An electron affinity of 3.95 eV, within 0.05 eV, is sought among 14 films that contain arsenic. For this purpose, the candidates are calculated individually with VASP 6.6.1 at the SCAN level. All calculations were performed on structures previously relaxed with PBEsol.

The following table lists the band gap of the candidates as determined in earlier calculations.

```
candidate         crystal structure                     film  band gap (eV)
In3As2P(100)                   Imm2                    8.5 Å          1.246
LiInAsCl(11-20)                 R3m                    6.3 Å          1.304
AlAs(10-10)                wurtzite                   10.4 Å          1.830
Mg2AsCl(11-20)                  R3m                   10.9 Å          1.161
Al3SbAs2(11-20)                P3m1                   10.3 Å          0.733
Al5AsP4(100)                    I-4                   17.4 Å          0.709
Al6SbAs5(10-10)                P31m                   12.2 Å          1.635
InAs(110)                         –  11 Å, As at the surface          0.865
LiBeAs(100)                  P4/nmm                   14.9 Å          1.549
Al2SbAs(11-20)                  R3m                    6.3 Å          0.155
Ga3AsP2(100)                  I-4m2                    3.9 Å          1.937
GaInAs2(11-20)                  R3m                    6.2 Å          0.458
AlGa3AsP3(11-20)                R3m                    9.7 Å          1.097
In5Sb2As3(110)                    –  11 Å, Sb at the surface          0.549
```

Among films that contain arsenic, earlier results indicate that the electron affinity is mostly smaller where the band gap is larger. This trend was used in selecting candidates. A first calculation is performed for LiBeAs(100) and yields an electron affinity of 2.78 eV. Since the value is too low, the search moves to a smaller band gap. For GaInAs2(11-20), with 0.458 eV, 4.66 eV is obtained. Based on a straight line through the last two values, the target lies at a band gap of approximately 0.870 eV. The closest candidate not yet calculated is InAs(110), at 0.865 eV, and its result is 4.18 eV. From a linear estimate, a band gap of about 1.060 eV is expected to give the target. The calculation is therefore performed for AlGa3AsP3(11-20) (1.097 eV), the closest remaining candidate, giving 4.43 eV. For AlGa3AsP3(11-20), the deviation from the target increased rather than decreased, indicating that the band gap does not fully account for the result. The search proceeds nonetheless. Since the value is too high, the search moves to a larger band gap. For LiInAsCl(11-20), with 1.304 eV, 3.95 eV is obtained. This crystal is thus the one sought, and no further candidates were calculated. In total, five runs were made.